# Finding a crystal among crystals of space group P-62m that has the wanted volume per atom

We looked for a crystal with a volume per atom of 12.28 Å³, give or take 0.30 Å³, among 11 crystals of space group P-62m. Candidates were calculated one by one with PET-OMat-S in UPET. The table below gives the known mean atomic mass of each candidate.

```json
[
  {"candidate": "CoPdSi", "mean atomic mass (u)": 64.48},
  {"candidate": "NbCrGe", "mean atomic mass (u)": 72.51},
  {"candidate": "Ta6Si2B", "mean atomic mass (u)": 128.08},
  {"candidate": "Lu3Sc5Se", "mean atomic mass (u)": 92.07},
  {"candidate": "TiO", "mean atomic mass (u)": 31.93},
  {"candidate": "Pd2Ge", "mean atomic mass (u)": 95.16},
  {"candidate": "ZrHfAl2Au2", "mean atomic mass (u)": 119.60},
  {"candidate": "TiTaSi", "mean atomic mass (u)": 85.63},
  {"candidate": "VNiSi", "mean atomic mass (u)": 45.91},
  {"candidate": "Zr6Al2Co", "mean atomic mass (u)": 73.36},
  {"candidate": "ZrRuBi", "mean atomic mass (u)": 133.76}
]
```

For crystals of space group P-62m, earlier results point to a rule: a higher mean atomic mass usually means a larger volume per atom. That guides the choice of candidates.

We start with CoPdSi, which gives 12.68 Å³. That is too high, so next comes a crystal with a lower mean atomic mass: VNiSi, at 45.91 u. It gives 12.27 Å³. That fits, so the search stops with this crystal.